Which share of In replaced by Al brings the lattice parameter a of ScInN2 (Cm) to 14.244 Å, give or take 0.050 Å? The answer comes from SevenNet-0 calculations in SevenNet. At present, the runs are limited to 0, 33.3, 66.7 and 100 %.

First, at 66.7 %: 13.643 Å.

This is too low, and one run does not show which way to go, so a second run follows at 0 %. It gives 14.241 Å.

With 14.241 Å at 0 %, the target of 14.244 Å is met, and the search ends after two runs.